The question for CuAu3Sn4 (C2/m) is at which biaxial strain in the (001) plane its in-plane stress reaches 2.285 GPa, within 0.200 GPa. We answer it with PBEsol calculations in VASP. The choice is restricted to the settings we can actually run, which are -2, -1, +1 and +2 %.

We start at -1 % and get -1.169 GPa. So far the result is too low. We know that more stretching needs more tensile stress, so that points to +2 % as the next setting. It gives 2.238 GPa. The search ends here after two runs: +2 % gives 2.238 GPa, within tolerance of the target of 2.285 GPa.